The aim here is a volume per atom of 23.93 Å³ for CdS (wurtzite), to within 0.01 Å³, by adjusting the strain along [1-100] under uniaxial stress. Each trial is a calculation with LDA in SIESTA 5.4.2. Only the following settings can be computed: -2.25, -1.5, -0.75 and 0 %.

A first calculation at 0 % yields 24.07 Å³.

It is known that stretching a crystal usually gives it more volume. Because the result obtained so far is too high, the next run uses −1.5 %, and it yields 23.98 Å³.

Following a straight line through the latest two runs leads to roughly −2.33 %. At −2.25 %, the closest setting, the value is 23.93 Å³.

This is close enough to the target of 23.93 Å³, so the search stops after three runs.

For reference, all the runs mentioned so far are collected here in the order they were made.

```
strain (%)  volume per atom (Å³)
0                          24.07
−1.5                       23.98
−2.25                      23.93
```